**Tuning the volume per atom of YSc2N3 (P-3m1) by strain along [0001] under uniaxial stress**

This page records a search for the strain along [0001] under uniaxial stress that brings the volume per atom of YSc2N3 (P-3m1) to 12.61 Å³ (tolerance 0.02 Å³), using PBE as implemented in VASP. Runs can be carried out at -2, -1, 0, +1 and +2 % and at no other settings.

Starting at 0 %, the calculation returns 12.58 Å³. The result up to this point is too low. Given that stretching a crystal usually gives it more volume, the setting +2 % is taken next, and it gives 12.74 Å³. Since the target falls between the values found at 0 % and +2 %, +1 % is chosen next. The result is 12.66 Å³. Neither 0 % nor +1 %, the two neighbouring settings whose results enclose 12.61 Å³, comes within the tolerance. The nearer result belongs to 0 % and amounts to 12.58 Å³. A linear estimate between the two points gives about +0.4 % for the target.